The study seeks the biaxial strain in the (001) plane at which FeCo (Imma) has a volume per atom of 11.47 Å³, within 0.02 Å³. We run EAM in LAMMPS to find it. Runs are available at -0.8, 0, +0.8 and +1.6 % and at no other setting.

The search begins at 0 %, which gives 11.36 Å³. It is known that stretching a crystal usually gives it more volume. As the present result is too low, the search continues with +1.6 % and finds 11.58 Å³. The linear estimate from the last two runs points to about +0.80 %, so we run at +0.8 %, the closest available setting. It yields 11.47 Å³. This falls inside the tolerance, and no further run is needed.